Target density within crystals of two elements

The question is which of 11 crystals of two elements reaches a density of 2.5 g/cm³, within 0.6 g/cm³. Candidates are calculated one after another using EAM in LAMMPS.

Each candidate is listed with its mean atomic mass, which is already known.

| candidate | structure | mean atomic mass (u) |
|---|---|---|
| PdPt | Imm2 | 151 |
| MgAl2 | CdI2 type | 26 |
| TiAl2 | I4_1/amd | 34 |
| CoMo3 | R-3m | 87 |
| Ta2W | CdI2 type | 182 |
| Ta2W | P4/mmm | 182 |
| ReW3 | R-3m | 184 |
| AlCo3 | P-6m2 | 51 |
| CoAg | R-3m | 83 |
| Au5Pt | C2/m | 197 |
| Ag3Pd | Cu3Au type | 108 |

Guide for the choice: in earlier results for crystals of two elements, mean atomic mass and density mostly rise together, a higher mean atomic mass with a higher density.

1. A first calculation for ReW3 gives 20.3 g/cm³.
2. Since the value is too high, MgAl2 is tried next for its lower mean atomic mass of 26 u. It gives 2.3 g/cm³.

This is the crystal sought, and the search ends.